We seek the strain along [010] under uniaxial stress for which the calculated volume per atom of NiPdPt2 (Pmmm) equals 14.440 Å³ within 0.006 Å³. All runs use PBE in VASP 6.6.1. For this question, the available settings are -3.6, -2.4, -1.2 and 0 % only.

Starting at 0 %, the calculation gives 14.489 Å³.
So far the value is too high. It is known that stretching a crystal usually gives it more volume. The search therefore moves to −1.2 %, with the result 14.453 Å³.
The value moved toward the target without reaching it, so we continue to −2.4 %. The result is 14.422 Å³.
The target of 14.440 Å³ falls between the results of two adjacent settings, −2.4 % and −1.2 %. Both miss the tolerance. The nearer result belongs to −1.2 % and is 14.453 Å³. On a straight line between the two results, the target is reached at about −1.7 %.